Calculations with PET-OMat-S in UPET 0.3.1 are made for one candidate after another, to find which of 12 crystals that contain germanium has a longitudinal speed of sound of 4.13 km/s within 0.10 km/s.

The mean atomic mass is already known for each candidate and is listed below.

```
candidate     structure  mean atomic mass (u)
PdPtGe2          Pmc2_1                 111.7
Hf2CoCuGe2          R3m                 104.1
Li4SiGeS6            P1                  26.7
Hf2WGeO8             P2                  61.8
Si10GePb             Cm                  46.7
GePbTeS             R3m                 109.9
Ge2TeS           P4/mmm                  76.2
TaNiGe           P6_3mc                 104.1
Pd3Pt3Si2Ge       P-62m                 114.8
Zr2Ti2Si5Ge3         C2                  53.0
Li4SiGeTe6           Cm                  74.5
RuMoSiGe           Pmm2                  74.4
```

Previous calculations on crystals that contain germanium show a tendency for the longitudinal speed of sound to be lower when the mean atomic mass is higher, and this informs the selection. The first candidate is GePbTeS, whose longitudinal speed of sound comes out as 2.82 km/s. This is too low, so a crystal with a lower mean atomic mass is taken next: Ge2TeS, whose mean atomic mass is 76.2 u. It gives 4.19 km/s. This crystal fulfils the requirement. No further candidates are examined.